## A target change in volume per atom among indium-doped crystals

Here 15 indium-doped crystals are searched for a change in volume per atom of 2.245 %, within 0.200 %, with one candidate at a time calculated by GFN1-xTB in tblite 0.8.0.

Earlier calculations provide the distance to the site's neighbours for every candidate, as collected in the following table.

| candidate | crystal structure | defect | mean distance to neighbours (Å) |
|---|---|---|---|
| Al5GaAs6 | P3m1 | In-doped, cell of 48 atoms | 2.634 |
| Ga8SbAs7 | R3m | In-doped, cell of 48 atoms | 2.672 |
| Al2Ga4As5P | P3m1 | In-doped, cell of 36 atoms | 2.657 |
| Al3Ga2As5 | R3m | In-doped, cell of 30 atoms | 2.651 |
| WMoS4 | P-6m2 | In-doped, −3% biaxial strain in the (0001) plane, cell of 24 atoms | 2.487 |
| Si3Ge2 | R-3m | In-doped, cell of 30 atoms | 2.680 |
| Ge3Sn | P-3m1 | In-doped, cell of 32 atoms | 2.686 |
| BP | zinc blende | In-doped, cell of 54 atoms | 2.383 |
| Ge | P6_3/mmc | In-doped, −2% biaxial strain in the (0001) plane, cell of 36 atoms | 2.682 |
| GeSn | zinc blende | In-doped, cell of 32 atoms | 2.674 |
| SiC3 | P3m1 | In-doped, cell of 36 atoms | 2.098 |
| BAs | zinc blende | In-doped, cell of 54 atoms | 2.401 |
| SiGe5Sn2 | P3m1 | In-doped, cell of 32 atoms | 2.649 |
| Si2Sn | I-4m2 | In-doped, cell of 30 atoms | 2.662 |
| GaAlP2 | P-4m2 | In-doped, cell of 32 atoms | 2.621 |

Among indium-doped crystals, a larger distance to the site's neighbours has mostly gone with a smaller change in volume per atom in earlier results, and this guides the search.

1. For In-doped WMoS4, the first candidate, the result is −1.194 %.
2. The value falls short, so the choice falls on a smaller distance to the site's neighbours: In-doped SiC3 (2.098 Å) yields 2.188 %.

The crystal thus meets the target within the tolerance, and the search ended.